Among 11 crystals of space group Cm, we look for one whose bulk modulus equals 137.8 GPa, within 5.0 GPa, calculating one candidate after another with PET-OMat-S in UPET.

Earlier calculations provide the following values of the volume per atom for the candidates.

```
candidate      volume per atom (Å³)
Si7Ge3C2                     17.276
TiTa5C2N4                    11.624
Mg3ZnCd2Te6                  34.230
Zn2CdHg3Te3S3                29.251
Ge2SnTe2Se                   28.469
Cs3K9Zn2Se8                  35.640
GaB4P5                       13.248
Ga3Sn                        23.094
ZnIn2TeSe3                   30.318
HfTaSi3Ge                    16.133
BiSb3Te4Se2                  33.645
```

The choice follows a trend in earlier results for crystals of space group Cm: where the volume per atom is larger, the bulk modulus is mostly lower.

A calculation on Ge2SnTe2Se opens the search and returns 29.3 GPa.

Since the value is too low, the next choice is HfTaSi3Ge, with a smaller volume per atom of 16.133 Å³. The calculation returns 136.2 GPa.

The search therefore ends with this crystal as the one sought.